Which of the crystals that contain mercury reaches a wanted volume per atom

I look among 10 crystals that contain mercury for one with a volume per atom of 30.902 Å³ within 0.200 Å³, calculating each candidate in turn with Stillinger-Weber in LAMMPS. Below, the candidates are listed with their known mean atomic mass.

| candidate | structure | mean atomic mass (u) |
|---|---|---|
| ZnHg3Te2Se2 | Pm | 135 |
| ZnHg4Te4Se | R3m | 146 |
| ZnCdHgSe3 | C222 | 103 |
| HgZnTe2 | Cm | 130 |
| Zn2Cd3HgSe6 | Cm | 95 |
| Zn5HgSe2S4 | Cm | 68 |
| Zn2Hg3Te4Se | Cm | 132 |
| Hg2TeS | Pmn2_1 | 140 |
| Cd4HgSe5 | R3m | 105 |
| Zn2Hg3Te5 | Imm2 | 137 |

For crystals that contain mercury, a higher mean atomic mass has mostly gone with a larger volume per atom in earlier results, and this guided my choice.

For Cd4HgSe5, the first candidate, I get 27.776 Å³.

Since the value is below the target, I choose HgZnTe2, whose mean atomic mass is higher at 130 u. Its result is 30.922 Å³.

This is the crystal I was looking for.